The task is to find the pressure that brings the mean nearest-neighbour distance of AlGaInP3 (Cm) to 2.4097 Å, within 0.0020 Å. Each run is a calculation with MACE-MPA-0 in MACE. Calculations are available only at the following settings: 0, 1, 2 and 4 GPa.

At 0 GPa, the starting point, the value is 2.4138 Å.
So far the result is too high. It is known that pressure usually brings the atoms closer together. The search therefore moves to 2 GPa. The value there is 2.3958 Å.
Between 0 GPa and 2 GPa the value must pass the target. The setting 1 GPa lies in that interval. It gives 2.4046 Å.
The target of 2.4097 Å falls between the results of 0 GPa and 1 GPa, which are adjacent settings. Both miss the tolerance. We therefore report 0 GPa as the closest, with 2.4138 Å. A linear estimate gives about 0.4 GPa for the target.